The target is an effective hole mass of 2.647 mₑ, within 0.050 mₑ. The candidates are 11 crystals of space group R-3 that contain oxygen. Each is calculated in turn with mBJ in VASP. Before these calculations, the structures had been relaxed with PBEsol. From earlier calculations we have the following band gaps.

\begin{tabular}{lr}
\hline
candidate & band gap (eV) \\
\hline
Li8ZrO6 & 6.139 \\
SiSn3O8 & 2.616 \\
Li8CeO6 & 2.626 \\
LiBiO3 & 2.386 \\
Li8HfO6 & 7.204 \\
ScInBi2O6 & 3.659 \\
SiGe3O8 & 3.227 \\
Na2WSnO6 & 3.730 \\
ScGaBi2O6 & 3.610 \\
TeSO6 & 2.471 \\
ZnCdC2O6 & 5.840 \\
\hline
\end{tabular}

Among crystals of space group R-3 that contain oxygen, a larger band gap mostly goes with a smaller effective hole mass. Earlier results show this. We use it to pick the next candidate.

First candidate: LiBiO3, with an effective hole mass of 2.916 mₑ. The value is too high. We choose ScGaBi2O6, whose band gap is larger, at 3.610 eV. It returns 2.622 mₑ. This matches the target of 2.647 mₑ. The crystal sought is found after two runs.